Screening films that contain mercury for a given ionisation energy

An ionisation energy of 5.808 eV, within 0.030 eV, is sought among 14 films that contain mercury. Candidates are calculated one after another with PBE in GPAW 26.7.0.

Earlier calculations give the band gap of each candidate. The table below lists them.

```
candidate,crystal structure,film,band gap (eV)
BeCdHgTe3(11-20),P3m1,6.7 Å,1.37
HgAs2O6(11-20),P-31m,5.0 Å,2.55
Cd3Hg3Te2Se4(11-20),–,"7 Å, Se at the surface",0.80
Hg2SeS(11-20),P3m1,4.3 Å,1.46
MgHg2SeS2(11-20),P3m1,8.5 Å,1.27
HgS(10-10),P6_3mc,11.0 Å,0.47
HgCdTe2(11-20),R3m,9.4 Å,0.95
Hg2PBr(11-20),R3m,4.3 Å,1.97
ZnCdHg2S4(010),Cm,8.2 Å,1.25
Cu2HgI4(101),I-42m,16.7 Å,0.86
CdHg2S3(11-20),P3m1,4.2 Å,1.48
HgZnTe2(11-20),R3m,9.0 Å,1.07
MgHg2Te2Se(100),I-4m2,4.6 Å,1.28
CdHgSeS(11-20),P3m1,8.6 Å,1.22
```

Earlier results for films that contain mercury show that those with a larger band gap mostly have a higher ionisation energy. This trend guided the choice of candidates.

The search begins with HgCdTe2(11-20), which gives 5.145 eV. This falls short of the target. CdHg2S3(11-20) is chosen next, since its band gap of 1.48 eV is larger. The result is 5.739 eV. This lies below the target. A larger band gap is needed. Hg2PBr(11-20) has 1.97 eV and gives 5.813 eV. This crystal is therefore the one sought.